The task is to find, among 13 crystals of space group Imm2 that contain nitrogen, a crystal whose bulk modulus is 321.46 GPa, with a tolerance of 10.00 GPa. Each candidate is calculated in turn using SevenNet-0 in SevenNet 0.13.0. Previous calculations provide the volume per atom of each candidate, and the table below gathers them together.

```
candidate     volume per atom (Å³)
ZrHfTiN3                      11.3
As3N5                         12.0
Ti4MoCN4                       9.8
ZrTiCrN3                      10.4
YInN2                         14.0
VWN2                           9.6
Hf2Ti2NbC3N2                  11.2
AlGa4PN4                      13.3
HfTi2CN2                      10.6
TaNb5N6                       11.1
Ti4WCN4                        9.8
AlGa2P2N                      17.4
TaNb3N4                       11.0
```

Within crystals of space group Imm2 that contain nitrogen, earlier calculations suggest that a larger volume per atom usually comes with a lower bulk modulus. That tendency guides which candidate is tried next.

First, Ti4WCN4 is calculated, giving 277.79 GPa. The result is below the target. We therefore move to a smaller volume per atom and take VWN2 (9.6 Å³), which gives 324.22 GPa. This is the crystal that was sought, so the search stops after two runs.